Goal: find one of 13 crystals of space group Pm with a density of 8.0 g/cm³, within 0.1 g/cm³. Candidates are calculated one by one with r2SCAN+D3(BJ) in VASP 6.6.1.

Candidates and their known mean atomic mass:

| candidate | mean atomic mass (u) |
|---|---|
| Bi3SbTe4Se2 | 141.70 |
| Hg4SeS3 | 122.19 |
| W4Se3S5 | 94.38 |
| Au2C2SN2O | 61.75 |
| W3MoTe2Se2S4 | 99.07 |
| W4Te5Se3 | 134.19 |
| W4TeSe3S4 | 102.34 |
| Bi3SbTe6 | 151.43 |
| NbMoSe2S2 | 68.49 |
| Hf2ReWSe3S5 | 93.69 |
| Ti2WMoS8 | 52.67 |
| WMo3Te4S4 | 92.53 |
| CuSn5O6 | 62.76 |

The choice follows a trend seen in earlier results for crystals of space group Pm. When the mean atomic mass is higher, the density is mostly higher too.

The search begins with W4TeSe3S4, which gives 8.6 g/cm³. Too high. We pick a candidate with a lower mean atomic mass, WMo3Te4S4 (92.53 u). The result is 7.1 g/cm³. The last two results give a linear estimate: a mean atomic mass of about 98.42 u. Of the candidates left, W3MoTe2Se2S4 is closest, at 99.07 u. It gives 8.0 g/cm³. This is the crystal the search looked for.